Goal: find, among 12 films with (11-20) faces, a crystal with a surface energy of 2.68 J/m², within 0.09 J/m². We run PBEsol in CP2K on one candidate at a time.

For each candidate, the mean nearest-neighbour distance is already known from earlier calculations, as shown in the table.

| candidate | crystal structure | film | mean nearest-neighbour distance (Å) |
|---|---|---|---|
| LaYS3(11-20) | P3m1 | 4.5 Å | 2.6284 |
| CaCuP(11-20) | P6_3/mmc | 6.0 Å | 2.4416 |
| GeSnTeSe(11-20) | R3m | 10.5 Å | 2.7087 |
| NbN(11-20) | WC type | 8.9 Å | 2.1540 |
| NiAs(11-20) | NiAs type | 3.6 Å | 2.3199 |
| MoP(11-20) | WC type | 8.0 Å | 2.4141 |
| CdO(11-20) | wurtzite | 3.6 Å | 2.2155 |
| CoNiSi4(11-20) | R-3m | 5.7 Å | 2.3003 |
| PdTe(11-20) | NiAs type | 6.2 Å | 2.7027 |
| Ge4SnTe2S3(11-20) | R3m | 8.1 Å | 2.5613 |
| NbVCO(11-20) | R3m | 6.1 Å | 1.9843 |
| AlAs(11-20) | wurtzite | 10.1 Å | 2.4558 |

Here's a helpful pattern: among films with (11-20) faces, the mean nearest-neighbour distance and the surface energy tend to move in opposite directions. A larger mean nearest-neighbour distance mostly means a lower surface energy. We start with CdO(11-20), and its surface energy comes out at 0.69 J/m². This is too low. A crystal with a smaller mean nearest-neighbour distance is next. This is NbVCO(11-20), with a mean nearest-neighbour distance of 1.9843 Å. It gives 2.65 J/m². That matches the target of 2.68 J/m² within the tolerance, so this crystal is the one we wanted.